We seek, among 12 crystals that contain gallium, a crystal with a band gap of 1.246 eV to within 0.070 eV. Each candidate is calculated in turn with SCAN, using VASP.

Earlier calculations provide the mean nearest-neighbour distance for every candidate, as collected below.

| candidate | mean nearest-neighbour distance (Å) |
|---|---|
| Al3GaB2N6 (P3m1) | 1.724 |
| AlGaInN3 (Cm) | 1.942 |
| Al3GaInP5 (R3m) | 2.377 |
| ScAlGaN3 (I4mm) | 2.024 |
| Y2Sc5GaN8 (C222) | 2.253 |
| MgSc2Ga2 (P4/mbm) | 2.699 |
| AlGaAsN (Pmm2) | 2.093 |
| AlGaInP3 (P3m1) | 2.384 |
| GaAgHg2S4 (Pmn2_1) | 2.383 |
| Ga2AsP (Cm) | 2.388 |
| AlGaO3 (I4/mcm) | 1.876 |
| Nb3Ga (Pm-3n) | 2.649 |

Earlier results for crystals that contain gallium show that those with a larger mean nearest-neighbour distance mostly have a smaller band gap. This guides the choice among the candidates.

1. We begin with Nb3Ga, for which the calculation gives 0.000 eV.
2. Since the result falls short of the target, we turn to a smaller mean nearest-neighbour distance and take Y2Sc5GaN8, with 2.253 Å, which gives 0.739 eV.
3. On a linear estimate from the last two results, the target corresponds to a mean nearest-neighbour distance of roughly 1.981 Å. The closest remaining candidate is AlGaInN3, at 1.942 Å, which yields 1.682 eV.
4. Joining the last two results by a straight line suggests a mean nearest-neighbour distance of about 2.086 Å for the target. Among the crystals not yet calculated, AlGaAsN, with 2.093 Å, lies nearest, and its result is 0.000 eV.
5. A linear estimate through the last two points gives a mean nearest-neighbour distance of about 1.981 Å for the target. The remaining candidate closest to this is ScAlGaN3, with 2.024 Å, and the calculation gives 1.219 eV.

With this value inside the tolerance, the crystal in question has been found.